Locating a target volume per atom for SiC (wurtzite) by scanning the strain along [0001] under uniaxial stress

The target is a volume per atom of 10.77 Å³ (within 0.03 Å³) for SiC (wurtzite). Calculations with PBE in VASP locate the required strain along [0001] under uniaxial stress. We considered exclusively the values -3, -1.5, 0, +1.5 and +3 %.

We start at 0 % and obtain 10.50 Å³. Physical reasoning sets the next step: stretching a crystal usually gives it more volume. As the value is too low, the search continues at +1.5 % and obtains 10.63 Å³. A straight line through the last two runs reaches the target near +3.1 %. The nearest available setting, +3 %, gives 10.77 Å³. Agreement with the target of 10.77 Å³ is within the tolerance, which concludes the search after three runs.